We want the minimum direct gap of ZnCO3 (R-3c) to equal 7.14 eV, within 0.01 eV. The setting we vary is the biaxial strain in the (0001) plane. Each run is a GLLB-SC calculation in GPAW. The structures used here were not relaxed with the same method. They were relaxed beforehand with PBEsol. Only the following settings can be chosen for a run: 0, +0.5, +1 and +1.5 %.

Let us start with 0 %. The result is 7.16 eV. The first run sat at one end of the range of settings, and its result came out too high. That leaves settings on one side only. The next run, at +1 %, gives 7.11 eV. The last two runs define a straight line. That line hits the target near +0.40 %. We run at +0.5 %, the nearest setting, and obtain 7.14 eV. This is within the tolerance. So the search stops here.